Calculations with r2SCAN in VASP are used to identify which of 8 crystals of space group Pmm2 reaches a density of 12.267 g/cm³, within 0.300 g/cm³. The candidates are treated one at a time. The table below gives the known mean atomic mass of every candidate.

| candidate | mean atomic mass (u) |
|---|---|
| AgPtW2 | 167.7 |
| Cu2ZnSnSe4 | 78.4 |
| In2CuAu4Sn | 150.0 |
| ZrWMo2Si4 | 72.4 |
| CaMgAsBr | 54.8 |
| InCu6Bi | 88.1 |
| TiNbW2C4 | 69.6 |
| Ba2HfTiO6 | 59.7 |

Previous results for crystals of space group Pmm2 reveal that the mean atomic mass and the density tend to rise together, those with a higher mean atomic mass mostly having a higher density. This helps to narrow the search.

1. For Cu2ZnSnSe4, the first crystal examined, the result is 5.609 g/cm³.
2. The last result lies below the target, which points to a crystal with a higher mean atomic mass. AgPtW2, at 167.7 u, produces 17.713 g/cm³.
3. Too high, then. Moving to a lower mean atomic mass leads to InCu6Bi (88.1 u), for which the calculation returns 9.807 g/cm³.
4. Too low, then. Moving to a higher mean atomic mass leads to In2CuAu4Sn (150.0 u), for which the calculation returns 12.448 g/cm³.

This is the crystal the search was meant to find, and it took four runs to reach it.